Finding a target volume per atom among crystals that contain platinum

The goal is a volume per atom of 17.42 Å³, within 0.30 Å³. The candidates are 13 crystals that contain platinum. We calculate them one after the other with PET-OMat-S, using UPET 0.3.1. We already know the mean atomic mass of all candidates. The table gives it.

| candidate | mean atomic mass (u) |
|---|---|
| Au4Pt (R-3m) | 196.6 |
| Fe2Co3Pt3 (P4mm) | 109.2 |
| FeNi3CuPt3 (P-4m2) | 110.1 |
| Co4PtRuSi6 (I-42m) | 58.4 |
| ErPt4Re (F-43m) | 189.0 |
| Hg3PtTeSe3 (P4/mmm) | 145.2 |
| TiAlCoPt (Pmmm) | 82.2 |
| MnFe2Co7Pt2 (Pmm2) | 80.8 |
| Ni9PdPt2 (Cmmm) | 85.4 |
| GaPt12GeSn2 (I4/mmm) | 170.0 |
| Ni3PtRu4 (P4/mmm) | 96.9 |
| PdPtSn2 (P-3m1) | 134.7 |
| Pt5Mo (Cm) | 178.6 |

We use a trend from earlier results. In crystals that contain platinum, a higher mean atomic mass usually comes with a larger volume per atom.

We start with GaPt12GeSn2. Its volume per atom comes out as 16.08 Å³. The value is below the target. So the next crystal should have a higher mean atomic mass. ErPt4Re has 189.0 u, and it gives 17.58 Å³. This matches the target of 17.42 Å³. The search ends here.